# A target formation energy among crystals that contain carbon

There are 11 crystals that contain carbon to choose from. We want one whose formation energy is 0.38 eV/atom, within 0.07 eV/atom, and we calculate one candidate at a time with PBEsol in VASP. The volume per atom of each candidate has been calculated before. These results are collected below.

| candidate | volume per atom (Å³) |
|---|---|
| Ti8CN3 (P2/m) | 12.24 |
| Mo2AlC (P6_3/mmc) | 13.04 |
| NbSi4Ge4C (R3m) | 19.05 |
| Hf2MoCN2 (P3m1) | 11.09 |
| ZrTa4C5 (R-3m) | 11.27 |
| In4C3 (R-3m) | 16.72 |
| Si2Ge5C3 (Cm) | 13.90 |
| Ta2W2CN (P2/m) | 12.80 |
| Si2GeC (I2_12_12_1) | 15.23 |
| HfSi2C3 (I-4m2) | 12.04 |
| ZrHf2C2N (I4mm) | 12.10 |

For crystals that contain carbon, earlier results suggest a pattern. Where the volume per atom is larger, the formation energy is mostly higher as well. We let this guide the search. We start the search with Ti8CN3 and obtain -1.29 eV/atom. The value is below the target. We therefore choose NbSi4Ge4C, which has a larger volume per atom of 19.05 Å³, and obtain 0.34 eV/atom. This crystal meets the target of 0.38 eV/atom. The search took two runs.